**A survey of crystals that contain aluminium for a prescribed bulk modulus**

The aim here is to identify, among 12 crystals that contain aluminium, a crystal whose bulk modulus equals 55 GPa within 6 GPa. Candidates are calculated one after another with PET-OMAD-S in UPET 0.3.1.

The candidates, together with their formation energies from earlier calculations, are listed below.

```
candidate    structure  formation energy (eV/atom)
AlInSbAs          Pmm2                     -0.1746
YSc2AlN4          C2/m                     -1.7050
Al3InN4         I4/mmm                     -0.8225
HfAlPd2        Heusler                     -0.8325
Al8SbAs6P         Pmm2                     -0.3947
AlInTe2         I4/mcm                     -0.3472
Al3GaIn2N6          Cm                     -0.8138
Al6As5P             Cm                     -0.4520
BaAlSi           P-6m2                     -0.3908
AlGa2In3Sb6         P1                     -0.0876
BaAl4           I4/mmm                     -0.2201
Y2ScAlN4          Cmmm                     -1.5550
```

For crystals that contain aluminium, earlier results suggest that a higher formation energy usually accompanies a lower bulk modulus, and the candidates are chosen with this in mind.

For HfAlPd2, the first candidate, the calculation yields 158 GPa. To lower the result, the search moves to a higher formation energy, selecting AlInSbAs (-0.1746 eV/atom). The value obtained is 52 GPa. This identifies the crystal sought, and the search concludes after two runs.